This search looks among 12 crystals of space group Amm2 for one whose formation energy is -0.844 eV/atom within 0.080 eV/atom, calculating candidates one by one with PBE in CP2K.

The table below gives the mean nearest-neighbour distance of each candidate, taken from earlier calculations.

```
candidate	mean nearest-neighbour distance (Å)
CdSn2Pb3Te6	3.1390
Ti2Nb3C2N3	2.2132
CaVSeO2	2.1267
Ge15C	2.3738
NaLaSn2O6	2.1714
Si4Ge3C	2.1800
ZrHfS3O	2.3268
Nb3CN2	2.1056
HfTi2NbSi8	2.5273
HfTiGe2	2.6664
SrTaNb2O6	2.0652
Au4SiPbP4	2.3776
```

For crystals of space group Amm2, earlier results indicate that the formation energy is mostly higher where the mean nearest-neighbour distance is larger, and the search made use of this.

1. The first calculation, for HfTiGe2, yields -0.446 eV/atom.
2. The value exceeds the target, so the next candidate has a smaller mean nearest-neighbour distance. This is HfTi2NbSi8, with 2.5273 Å, and it gives -0.523 eV/atom.
3. To bring the result down, we choose a crystal with a smaller mean nearest-neighbour distance, Ge15C at 2.3738 Å, which gives 0.150 eV/atom.
4. The result for Ge15C moved away from the target, against the rule of thumb, so the mean nearest-neighbour distance is not all that counts. The search continues. With the result too high, the search moves to SrTaNb2O6, whose mean nearest-neighbour distance of 2.0652 Å is smaller, and obtains -2.275 eV/atom.
5. The straight line through the last two points reaches the target at a mean nearest-neighbour distance near 2.2473 Å, and Ti2Nb3C2N3, whose mean nearest-neighbour distance of 2.2132 Å is closest among those left, yields -0.848 eV/atom.

That places it within the tolerance, and the search concludes after five runs.